From 13 crystals that contain lead, a crystal with a maximum zone-centre phonon frequency without LO shift of 1212 cm⁻¹, within 20 cm⁻¹, was sought. Each candidate was calculated individually with vdW-DF-C09 in SIESTA.

The following table gives the mean atomic mass of each candidate, which was available beforehand.

```
candidate   structure  mean atomic mass (u)
MgPb2TeSe2      P-3m1                120.71
SrPbH4         P4/nmm                 49.81
Ba3Al2Pb2        Immm                125.76
Pb2Se3S          Fmm2                113.90
TaPb2BiO6        Pmna                 90.03
SrPbCl4        P4/nmm                 72.77
Sr2PbO4        I4/mmm                 63.78
Pb2TeSe          P3m1                155.24
Ba2PbO4        I4/mmm                 77.98
CdPbSeS           R3m                107.66
Si3Pb            P3m1                 72.86
SnPbBr6          P312                100.67
AgPb        CsCl type                157.53
```

Earlier results for crystals that contain lead showed that those with a higher mean atomic mass mostly had a lower maximum zone-centre phonon frequency without LO shift. This guided the choice of candidates.

The initial candidate, AgPb, gave a maximum zone-centre phonon frequency without LO shift of 96 cm⁻¹. As the last result was too low, the search moved to a lower mean atomic mass and took Sr2PbO4 (63.78 u), giving 652 cm⁻¹. The value was below the target. A crystal with a lower mean atomic mass, SrPbH4 at 49.81 u, was calculated next and yielded 1201 cm⁻¹. This value agreed with the target of 1212 cm⁻¹ within the tolerance, and the crystal was taken as the one sought.